Our goal: tune the pressure until the width of the top valence band of AlN (zinc blende) comes to 3.01 eV, to within 0.01 eV. Each run is an LDA calculation done in the unnamed plane-wave code. The list of possible settings is short: -2, -1, 0, 0.9, 2.1, 9, 15, 22.5 and 30 GPa. Nothing outside that list can be run.

Starting at 0 GPa, we get 2.76 eV. That falls short of the target. Since one run can't show the direction, we also try −2 GPa, which gives 2.73 eV. Putting a straight line through the last two results puts the target at roughly 16.67 GPa. The closest setting is 15 GPa, and there we get 2.90 eV.

If we draw a straight line through the last two points, it hits the target near 26.00 GPa. So we run at 22.5 GPa, the closest available setting, and get 2.96 eV. A straight line through the two most recent points crosses the target at about 28.75 GPa. Running at the nearest setting, 30 GPa, gives 3.01 eV. This is close enough to 3.01 eV, and we can stop after five runs.

Laid out in order, the runs look like this.

\begin{tabular}{lr}
\hline
pressure (GPa) & top valence band width (eV) \\
\hline
0 & 2.76 \\
-2 & 2.73 \\
15 & 2.90 \\
22.5 & 2.96 \\
30 & 3.01 \\
\hline
\end{tabular}